Goal: find the strain along [1-100] under uniaxial stress at which the density of TaNb4VN6 (P-6) reaches 8.62 g/cm³, within 0.01 g/cm³. Calculated with r2SCAN in VASP 6.6.1. We can compute at -1, 0, +1 and +2 % and at no other settings.

Initial setting +2 %. Got 8.50 g/cm³. Value too low at this point. Stretching a crystal usually lowers its density, so we try +1 % next. The run gives 8.54 g/cm³. By a straight line through the last two points, the target lies at about −1.0 %. The run at −1 %, the closest setting available, gives 8.62 g/cm³. That is within the tolerance. We stop here.